The question was which of these 15 crystals that contain zinc reaches a minimum direct gap of 0.69 eV, give or take 0.08 eV. I worked through them one by one with PBE in VASP 6.6.1. The table below lists the mean nearest-neighbour distance of each candidate, which I took from earlier calculations.

| candidate | mean nearest-neighbour distance (Å) |
|---|---|
| ZnCdPb4O6 (Cm) | 2.19 |
| BaCa7Zn4S12 (Pm) | 2.53 |
| Sr2ZnMoO6 (Fm-3m) | 2.12 |
| Zn3CdTe4 (R3m) | 2.70 |
| MgZnHgTe3 (P3m1) | 2.76 |
| Zn5CdSe2S4 (P3m1) | 2.39 |
| MgZn3HgTe5 (R3m) | 2.71 |
| Ca2ZnCdO4 (Pm) | 2.12 |
| MgZn3O4 (Pmm2) | 1.99 |
| Mg3Zn3TeS5 (P3m1) | 2.41 |
| Zn2Cd2HgS5 (Cm) | 2.44 |
| Zn3Cd2Hg3S8 (P3m1) | 2.46 |
| CaZn2O3 (P3m1) | 2.03 |
| ZnCdTe2 (Pmm2) | 2.75 |
| ZnBe3O4 (Amm2) | 1.67 |

For crystals that contain zinc, previous results suggest that a larger mean nearest-neighbour distance tends to mean a smaller minimum direct gap, and I picked candidates accordingly. The first crystal I calculated was MgZn3HgTe5, which gave 0.37 eV. As the last result was too low, the search moved to a smaller mean nearest-neighbour distance and took BaCa7Zn4S12 (2.53 Å), giving 2.31 eV. A linear estimate from the two latest results gives a mean nearest-neighbour distance near 2.68 Å. I picked Zn3CdTe4, whose mean nearest-neighbour distance of 2.70 Å is closest, and found 0.74 eV. That makes this the crystal I was after, matching 0.69 eV closely enough.